**Picking one of the crystals that contain niobium by its mean nearest-neighbour distance**

The goal is a mean nearest-neighbour distance of 1.85 Å, within 0.03 Å, among 14 crystals that contain niobium. The candidates are calculated one by one with PET-OMAD-S in UPET.

The following table lists the mean atomic mass of all candidates, which is already available.

```
candidate,structure,mean atomic mass (u)
ZrNb2Mo3N6,P3m1,54.1
NbAlO4,C2/c,30.6
Nb2V2CN3,Cm,42.7
NbSbAs2I2,Imm2,103.1
Ta2NbSi6,C222,69.3
NbCrAlC,P-6m2,46.0
Li2NbSbO6,R-3,32.5
TaNb3As2N2,Cm,79.7
LiNbS2,P6_3/mmc,41.0
NbMoAs2,Pmm2,84.7
Nb6SnPb,Pm-3,110.4
Ti3NbSi8,Pmm2,38.4
NbVB,P3m1,51.6
Sc5Nb,Pmm2,52.9
```

Earlier results for crystals that contain niobium show that those with a higher mean atomic mass mostly have a larger mean nearest-neighbour distance, and this guides which candidate to try next.

Starting with Nb2V2CN3, the mean nearest-neighbour distance is 2.05 Å. The target lies below this value. The next crystal should have a lower mean atomic mass, and NbAlO4, at 30.6 u, is chosen. Its result is 1.86 Å. This is the crystal we were looking for, so the search ends here, after two runs.